# Strain along [001] under uniaxial stress as a control on the density of Ga3InSb4 (Pm)

For Ga3InSb4 (Pm), we search for the strain along [001] under uniaxial stress that yields a density of 5.417 g/cm³ within 0.006 g/cm³, running PBE calculations in VASP 6.6.1. Only the settings -4.5, -3, -1.5 and 0 % enter the calculations, so the answer must come from among them.

The search starts at -4.5 %, where the result is 5.456 g/cm³. The current result is too high, and stretching a crystal usually lowers its density. The next run therefore uses -1.5 % and yields 5.369 g/cm³. A straight line through the last two runs reaches the target at about -3.2 %. The nearest available setting is -3 %, and it gives 5.413 g/cm³. The value now falls within the tolerance, which ends the search after three runs.

For reference, the table below gives the full sequence of runs described so far.

| strain (%) | density (g/cm³) |
|---|---|
| -4.5 | 5.456 |
| -1.5 | 5.369 |
| -3 | 5.413 |